Here the question is which of 9 crystals that contain vanadium reaches a mean nearest-neighbour distance of 2.05 Å, within 0.02 Å. We answer it by calculating one candidate after another with r2SCAN in GPAW. The table below lists the mean atomic mass of each candidate, which is already known.

```
candidate  structure  mean atomic mass (u)
VAlMoGe3          Cm                    65
VRu        CsCl type                    76
V3Sb2           R-3m                    79
VMoN2          P-3m1                    44
VWN2            Imm2                    66
NbVC            P3m1                    52
VH2         fluorite                    18
Hf2VC3         P-3m1                    74
V2C        CdI2 type                    38
```

Earlier results indicate that, within crystals that contain vanadium, the mean nearest-neighbour distance is mostly larger where the mean atomic mass is higher. This trend guides the selection.

1. The search starts with VRu, whose mean nearest-neighbour distance comes out at 2.61 Å.
2. Since the value is too high, the search moves to V2C, whose mean atomic mass is lower at 38 u. Its result is 2.02 Å.
3. The last two results, joined by a straight line, reach the target at a mean atomic mass of about 40 u. Next comes VMoN2, the closest left at 44 u, which gives 2.09 Å.

After three runs, the search ends without a match. The results so far and the guiding rule place the wanted crystal at a mean atomic mass between 38 u and 44 u, yet none of the untried candidates falls in that range. The closest result belongs to V2C, at 2.02 Å.